This section determines the biaxial strain in the (001) plane at which the strain normal to the plane of W2Mo2Si7Ge (P4mm) reaches 0.55 %, within 0.09 %, using PBE calculations in VASP. Calculations are available only at the settings -2.4, -1.2, +1.2 and +2.4 %.

Starting at +2.4 %, the calculation returns −0.81 %. It is known that a crystal that is stretched in a plane usually gets thinner across it. As the result so far is too low, the search moves to −1.2 %, where the value is 0.50 %. The result therefore matches the target of 0.55 % within the tolerance, and no further runs are needed.